### Finding the share of V replaced by Nb that gives V3Ni (Pm-3n) a target Young's modulus

We look for the share of V replaced by Nb at which V3Ni (Pm-3n) has a Young's modulus of 251.4 GPa, within 2.0 GPa, using PBEsol calculations in the unnamed plane-wave code. Calculations are available only at the following settings: 0, 16.7, 66.7, 83.3 and 100 %.

Starting at 83.3 %, the run gives 222.6 GPa. The result falls short of the target. A second run at 66.7 %, needed to find the direction, yields 225.6 GPa. The last step did not go far enough. At 0 % the result is 268.8 GPa. From the last two runs, a linear estimate gives about 27 %. The closest available setting, 16.7 %, yields 251.1 GPa. With this value inside the tolerance, no further runs are needed.